## Search for a target band gap among crystals of space group P1

I look among 11 crystals of space group P1 for one with a band gap of 0.9 eV, to within 0.1 eV. Each candidate is calculated in turn with LDA in GPAW 26.7.0. I did not relax the structures with the method used for these numbers. They were relaxed with PBEsol first. The mean atomic mass of each candidate, known before the search:

| candidate | mean atomic mass (u) |
|---|---|
| Zn2CdHg7Te10 | 146.2 |
| Mg3Zn2GeO6 | 31.0 |
| ZrHfW2N4O4 | 63.1 |
| Mg6Zn4CdHgO12 | 38.0 |
| ZnHg4Te5 | 150.6 |
| Y2Sc2InN5 | 45.3 |
| Ta3Nb3P2N4 | 78.3 |
| Nb4AsP3O16 | 33.1 |
| HfSnSe3S | 94.4 |
| AlGa6InAs2P6 | 56.0 |
| ScInSiGeO7 | 33.9 |

Among crystals of space group P1, a higher mean atomic mass has mostly gone with a smaller band gap in earlier results, so I let the mean atomic mass guide my choice.

For Nb4AsP3O16, the first candidate, the band gap is 2.0 eV. Too high, so next a crystal with a higher mean atomic mass: Ta3Nb3P2N4, at 78.3 u. It gives 0.0 eV. Drawing a straight line through the last two points, I expect the target near a mean atomic mass of 58.0 u. I take AlGa6InAs2P6 (56.0 u) and get 1.2 eV. Taking the last two results as a straight line, the target lies at a mean atomic mass near 61.6 u, so I calculate ZrHfW2N4O4 (63.1 u) next: 0.8 eV. This crystal meets the target of 0.9 eV, and the search is over.